Search among 8 point defects in crystals that contain tin for a substitution energy of 0.26 eV, tolerance 0.06 eV. Each candidate run separately with LDA in VASP. Change in volume per atom of the candidates, from earlier calculations:

| candidate | crystal structure | defect | change in volume (%) |
|---|---|---|---|
| HfPtSn2S8 | P3m1 | Se-doped, cell of 36 atoms | 0.63 |
| SnO2 | P4_2/mnm | Te-doped, cell of 24 atoms | 2.26 |
| MgSnTeS | R3m | Se-doped, cell of 52 atoms | 0.52 |
| HfNiSn | half-Heusler | In-doped, cell of 24 atoms | 0.32 |
| Si3Sn | R3m | Al-doped, cell of 28 atoms | -1.59 |
| Si3GeSnC3 | P3m1 | Ga-doped, cell of 32 atoms | -0.65 |
| Si2GeSn | P3m1 | As-doped, cell of 32 atoms | 0.13 |
| Ge2SnTe2Se | P3m1 | In-doped, cell of 24 atoms | 0.25 |

Among point defects in crystals that contain tin, earlier results link a larger change in volume per atom to a higher substitution energy in most cases. The choice follows this.

1. In-doped Ge2SnTe2Se first. Result: -0.20 eV.
2. This is below the target, so a crystal with a larger change in volume per atom is next: Se-doped HfPtSn2S8, with 0.63 %. It gives 0.35 eV.
3. Linear estimate: change in volume per atom near 0.57 %. Nearest remaining candidate is Se-doped MgSnTeS, at 0.52 %. Got 0.29 eV.

This is the crystal we were looking for. The search ends.